Consider 15 crystals that contain bismuth. Using PBEsol in GPAW, we calculate the formation energy candidate by candidate until one reaches -2.818 eV/atom within 0.090 eV/atom. The mean atomic mass is already known for every candidate and is listed in the table below.

```
candidate	mean atomic mass (u)
RuBiO3 (P4mm)	72
Al3BiAsP (Imm2)	66
CdNiBi8 (C222)	184
Ge2Bi2Te3SeS (Cm)	117
KLaSnBiO6 (F-43m)	60
AlGaIn2Bi2As2 (Pmm2)	112
NaBiTeO (P4/nmm)	94
NbSn2BiO6 (Pmm2)	64
BaBiO3 (C2/m)	79
LaAl2BiO6 (R3)	50
TiAlBi2O6 (C2/m)	59
V3BiSb (R-3m)	97
MnBiSe2I (C2/m)	110
LaScInBiO6 (Pm)	60
BiSbTe2Se (Imm2)	133
```

Earlier results for crystals that contain bismuth show that those with a higher mean atomic mass mostly have a higher formation energy, and we use this to guide the choice among the candidates.

The search opens with NaBiTeO, whose formation energy is -0.790 eV/atom. This is too high, so we turn to a crystal with a lower mean atomic mass: TiAlBi2O6, whose mean atomic mass is 59 u. It gives -2.067 eV/atom. We are above the target and therefore move to a lower mean atomic mass. For LaAl2BiO6, at 50 u, we find -2.759 eV/atom. The result meets the condition, so this is the crystal sought, found after three runs.